# Search among crystals that contain calcium for a given maximum zone-centre phonon frequency without LO shift

The aim is to find which of 11 crystals that contain calcium has a maximum zone-centre phonon frequency without LO shift of 155.59 cm⁻¹, within 20.00 cm⁻¹. The maximum zone-centre phonon frequency without LO shift is calculated for one candidate at a time with SevenNet-l3i5 in SevenNet. The mean nearest-neighbour distance of each candidate is known from earlier calculations and is listed below.

| candidate | mean nearest-neighbour distance (Å) |
|---|---|
| CaTaO3 (cubic perovskite) | 2.1789 |
| CaCuO2 (P4/mmm) | 2.0810 |
| CaPd2As2 (I4/mmm) | 2.6789 |
| CaTi2PbO6 (Pmm2) | 1.9741 |
| Ca6MgTl (R-3m) | 3.4917 |
| BaCaSn2O6 (Pmm2) | 2.1783 |
| Ca3Nb2SnO9 (P-3m1) | 2.1139 |
| CaHf2O5 (Cmcm) | 2.0601 |
| BaCaTi2O6 (P4mm) | 2.0512 |
| Ba3CaSi8 (Cmmm) | 2.7165 |
| CaRuPbBiO6 (F-43m) | 2.1897 |

The candidates are crystals that contain calcium. For such crystals that contain calcium, earlier results link a larger mean nearest-neighbour distance with a lower maximum zone-centre phonon frequency without LO shift in most cases. The choice relies on this link.

The first candidate is CaHf2O5, with a maximum zone-centre phonon frequency without LO shift of 706.32 cm⁻¹.

The value exceeds the target, so the search moves to a larger mean nearest-neighbour distance. Ca6MgTl, at 3.4917 Å, gives 159.67 cm⁻¹.

This crystal meets the target, which ends the search.